Searching crystals of space group Ia-3 for a target density

The task is to find, among 11 crystals of space group Ia-3, one with a density of 2.2 g/cm³, to within 0.5 g/cm³. Each candidate needs its own PBE calculation in VASP 6.6.1.

The table gives the mean atomic mass, already known, for every candidate.

| candidate | mean atomic mass (u) |
|---|---|
| Re | 186.21 |
| Ni | 58.69 |
| Ir | 192.22 |
| Si | 28.09 |
| Pd | 106.42 |
| V | 50.94 |
| Bi | 208.98 |
| Ge | 72.63 |
| Ga | 69.72 |
| Br | 79.90 |
| Ta2N3 | 80.78 |

Earlier results for crystals of space group Ia-3 show that a higher mean atomic mass mostly goes with a higher density. We use this to choose the next candidate.

For Ge, the first candidate, you obtain 5.5 g/cm³. Too high, so you choose Si, whose mean atomic mass is lower at 28.09 u. The calculation gives 2.5 g/cm³. The value is close enough to 2.2 g/cm³, so this crystal is the answer.